For Th3Ge2 (P4/mbm), the biaxial strain in the (001) plane is sought at which the maximum zone-centre phonon frequency without LO shift comes to 197 cm⁻¹ (within 1 cm⁻¹). Calculations with r2SCAN in the unnamed code were used for this. Runs can only be performed at the following settings: -2.25, -1.5, -0.75 and 0 %.

The first run, at 0 %, gives 171 cm⁻¹. -1.5 % was taken next, giving 188 cm⁻¹. This follows because the first run, made at an extreme setting, was too low, so only settings on one side were left. A straight line through the last two runs reaches the target at about -2.29 %. The nearest available setting is -2.25 %, which gives 197 cm⁻¹. This falls within the tolerance, so the search is complete after three runs.